In this search, the setting that changes is the pressure, and the goal is a mean nearest-neighbour distance of 2.36 Å for CaO (rock salt), within 0.01 Å. All runs use PET-OMAD-S in UPET. Only the following settings can be computed: 0, 4, 8, 12 and 16 GPa.

At 0 GPa, the starting point, the result is 2.38 Å.

The value so far is too high. Since pressure usually brings the atoms closer together, the next setting to try is 8 GPa, on the side this points to. It gives 2.33 Å.

A linear estimate from the last two runs puts the target near 3.2 GPa. The nearest setting we can use is 4 GPa, and it yields 2.36 Å.

This result is within the tolerance, which brings the search to an end.